Finding the biaxial strain in the (110) plane at which SnSe (rock salt) has the desired mean nearest-neighbour distance

This search concerns SnSe (rock salt): which biaxial strain in the (110) plane brings its mean nearest-neighbour distance to 3.032 Å, within 0.002 Å? Each run is a calculation with PET-OMat-S in UPET 0.3.1. Calculations are possible at -2.4, -1.2, 0, +1.2 and +2.4 % and at no other settings.

The search begins at 0 %, with a result of 3.028 Å. It is known that stretching a crystal usually moves its atoms apart. With the current value too low, this points to +1.2 % as the next setting, which gives 3.032 Å. Since this is within the tolerance, the search is closed, having taken two runs in total.